**Finding the biaxial strain in the (0001) plane that gives Zn3Cd2S5 (R3m) the wanted volume per atom**

We searched for the biaxial strain in the (0001) plane that brings the volume per atom of Zn3Cd2S5 (R3m) to 21.653 Å³ within 0.050 Å³, calculating each setting with PET-OMAD-S in UPET. The available runs are restricted to 0, +1.2, +2.4 and +3.6 %, and intermediate settings were not computed.

The first run, at +3.6 %, gives 22.329 Å³. The value so far is too high, and since stretching a crystal usually gives it more volume, the next run moved to +1.2 %, which gave 21.670 Å³. This is within the tolerance, which ends the search after two runs.